Task: pick out, from 8 crystals that contain calcium, one with an elastic constant C11 of 126.04 GPa (within 5.00 GPa). The elastic constant C11 comes from MACE-MPA-0 runs in MACE, one crystal per run. Below is the mean nearest-neighbour distance for each candidate. These values come from earlier calculations.

\begin{tabular}{lrr}
\hline
candidate & structure & mean nearest-neighbour distance (Å) \\
\hline
CaO & rock salt & 2.4162 \\
SrCaRu2O6 & P4/mmm & 2.1332 \\
CaLa2MnO6 & R-3 & 2.0623 \\
CaLu2ZrCu4 & R-3m & 2.8207 \\
Ca2TiSiO6 & P4/mmm & 1.9799 \\
CaZnO2 & P3m1 & 2.0630 \\
SrCaPt3O8 & R3m & 2.1003 \\
Ca2TiGeO6 & R3 & 1.9807 \\
\hline
\end{tabular}

For crystals that contain calcium, earlier results link mean nearest-neighbour distance and elastic constant C11. Where the mean nearest-neighbour distance is larger, the elastic constant C11 is mostly lower. That steers the search.

We begin with SrCaRu2O6. It gives 228.98 GPa. Too high. The next candidate should have a larger mean nearest-neighbour distance. We take CaO (2.4162 Å), which gives 202.11 GPa. That is too high. So we pick a crystal with a larger mean nearest-neighbour distance: CaLu2ZrCu4, whose mean nearest-neighbour distance is 2.8207 Å. It gives 126.74 GPa. The search ends here. This crystal is the one.